# Setting the density of CaWO4 (I4_1/a) by varying the strain along [001] under uniaxial stress

The strain along [001] under uniaxial stress at which the density of CaWO4 (I4_1/a) reaches 6.191 g/cm³, within 0.010 g/cm³, is sought by calculations with r2SCAN in VASP 6.6.1. No settings other than -3, -1.5, 0, +1.5 and +3 % were considered in the runs.

A first run at +1.5 % gives 6.037 g/cm³. The result is too low, and stretching a crystal usually lowers its density. The next setting is therefore 0 %, for which 6.089 g/cm³ is obtained.

From the last two runs, a straight line suggests about -2.9 %. The closest setting available is -3 %, which yields 6.192 g/cm³. This is within the tolerance, and the search is ended.